The aim here is to find at which strain along [010] under uniaxial stress the band gap of Ga3InO6 (Cm) comes to 1.580 eV, within 0.004 eV. I answer this with PBE+D3(BJ) calculations in CP2K. The structures used here had been relaxed with PBE in advance. Calculations can be carried out only at the following settings: 0, +0.75, +1.5 and +2.25 %.

I started the search at +2.25 %, which gave 1.494 eV.

My first run, at an end of the range of settings, fell short of the target. With every remaining setting on one side of it, I continued with +1.5 % and obtained 1.530 eV.

A straight line through the last two runs reaches the target at about +0.46 %. The nearest available setting is +0.75 %, which gave 1.564 eV.

This step went the right way but fell short, so the next run used 0 %. It gave 1.583 eV.

This is close enough to 1.580 eV to fall within the tolerance, so no further runs were needed.

If I interpolate between the runs, I obtain about +0.118 % as the setting giving exactly 1.580 eV.